### Search for a target band gap among crystals that contain magnesium

This search aims to identify, among 11 crystals that contain magnesium, one whose band gap equals 4.827 eV within 0.200 eV. The band gap of each candidate is computed individually with HSE06@PBE in GPAW 26.7.0. The underlying structures are those obtained from an earlier relaxation with PBEsol. The table below gives the known mean atomic mass of every candidate.

```json
[
  {"candidate": "Mg3As2 (C2/m)", "mean atomic mass (u)": 45},
  {"candidate": "SrCaMg2O8 (P-1)", "mean atomic mass (u)": 25},
  {"candidate": "MgZn3Si4O12 (C2)", "mean atomic mass (u)": 26},
  {"candidate": "Mg3HgF8 (Pmmm)", "mean atomic mass (u)": 35},
  {"candidate": "Mg2ZnHgSe4 (Cm)", "mean atomic mass (u)": 79},
  {"candidate": "MgAl2C2 (P-3m1)", "mean atomic mass (u)": 20},
  {"candidate": "Mg5ZnSe6 (C2/m)", "mean atomic mass (u)": 55},
  {"candidate": "Mg4Si3GeN8 (P1)", "mean atomic mass (u)": 23},
  {"candidate": "MgZnO2 (P-6m2)", "mean atomic mass (u)": 30},
  {"candidate": "MgZnSn2O6 (R3)", "mean atomic mass (u)": 42},
  {"candidate": "Li6MgCl8 (Fm-3m)", "mean atomic mass (u)": 23}
]
```

For crystals that contain magnesium, the band gap is mostly smaller where the mean atomic mass is higher, according to earlier results. This relation informs the selection.

1. The search starts with Mg5ZnSe6, for which the calculation gives 1.858 eV.
2. The result lies below the target. Moving to a lower mean atomic mass, the next candidate is MgZn3Si4O12 (26 u), which gives 5.785 eV.
3. Joining the last two results by a straight line places the target near a mean atomic mass of 33 u. Among the candidates left, Mg3HgF8 (35 u) is the closest, and its calculation yields 4.836 eV.

This crystal is therefore the one sought, and the search ends here.